**Screening of crystals that contain oxygen for a given minimum direct gap**

We screen 10 crystals that contain oxygen for a minimum direct gap of 1.301 eV, with a tolerance of 0.200 eV. Each calculation uses PBEsol in GPAW and treats a single candidate. All structures had been relaxed with r2SCAN before these calculations. We list the candidates together with their known mean atomic masses.

| candidate | structure | mean atomic mass (u) |
|---|---|---|
| ZrO2 | P3_121 | 41.1 |
| YNbO4 | Cmmm | 41.0 |
| LuNbO4 | Cmmm | 55.3 |
| BiVO4 | I4_1/amd | 54.0 |
| PtO2 | Pnnm | 75.7 |
| SiO2 | P4_12_12 | 20.0 |
| WO3 | P6/mmm | 58.0 |
| MgHfO3 | R3c | 50.2 |
| HfSnS3O | Cm | 68.2 |
| NaHSO4 | P2_1/c | 17.2 |

In earlier results for crystals that contain oxygen, a higher mean atomic mass usually accompanies a smaller minimum direct gap. Candidates are chosen with this in mind.

SiO2 is calculated first. The result is 6.027 eV. Since the value is above the target, we try WO3, with a higher mean atomic mass of 58.0 u. This gives 1.315 eV. This crystal is therefore the one sought, and the search ends.